Tuning the mean nearest-neighbour distance of SiGe7 (P-4m2) by biaxial strain in the (001) plane

Calculations with r2SCAN in VASP were used to determine at which biaxial strain in the (001) plane the mean nearest-neighbour distance of SiGe7 (P-4m2) came to 2.411 Å, within 0.001 Å. Runs could be performed only at -2.4, -1.6, -0.8 and 0 %.

The first run, at 0 %, gave 2.436 Å. Because stretching a crystal usually moves its atoms apart, and the value obtained so far was too high, the appropriate next setting was −1.6 %. It gave 2.420 Å. A linear estimate from the last two runs put the target at about −2.50 %, so the next run was made at the nearest available setting, −2.4 %. It gave 2.412 Å. Since this fell within the tolerance, the search stopped after three runs.